# Finding the share of N replaced by C that gives NbN (WC type) the wanted volume per atom

We want to find the share of N replaced by C at which NbN (WC type) has a volume per atom of 11.16 Å³, within 0.04 Å³. The runs are done with r2SCAN in the unnamed code. Keep in mind that calculations are available only at 0, 25, 50, 75 and 100 %, so the answer has to be one of these settings.

The first run, at 0 %, gives 10.86 Å³. A value that is too low at an extreme setting leaves only one direction open. Accordingly, 50 % was examined next, and it gave 11.18 Å³. The target is met within the tolerance, and the search is complete. An interpolation between the calculated points puts the exact value of 11.16 Å³ at roughly 46.9 %.